Using VASP with LAK, the density is calculated for candidates from 12 crystals of three elements, one at a time, until one reaches 11.7 g/cm³ within 0.3 g/cm³.

The table below lists the known mean atomic mass of each candidate.

| candidate | mean atomic mass (u) |
|---|---|
| B2PN (P-4m2) | 16.7 |
| MgZnSe2 (R3m) | 61.9 |
| TiPtGe2 (Pmn2_1) | 97.1 |
| TaNbRe2 (C2/m) | 161.6 |
| Ca4Bi2O (I4/mmm) | 84.9 |
| Sr3AsBr3 (Pm-3m) | 82.5 |
| TaCuN2 (R-3m) | 68.1 |
| MnNi2Pt (C2/m) | 91.9 |
| Al2SbAs (R3m) | 62.7 |
| LaLuF6 (P2/m) | 53.5 |
| InNi2Au (P4/mmm) | 107.3 |
| HfTi4N5 (I4/m) | 44.0 |

In earlier work on crystals of three elements, those with a higher mean atomic mass were mostly found to have a higher density. Candidates are picked with this in mind.

The search starts with Al2SbAs, which gives 3.8 g/cm³. This is too low, so a crystal with a higher mean atomic mass comes next: InNi2Au, whose mean atomic mass is 107.3 u. It gives 11.7 g/cm³. The result is within tolerance of the target, which identifies this as the crystal sought.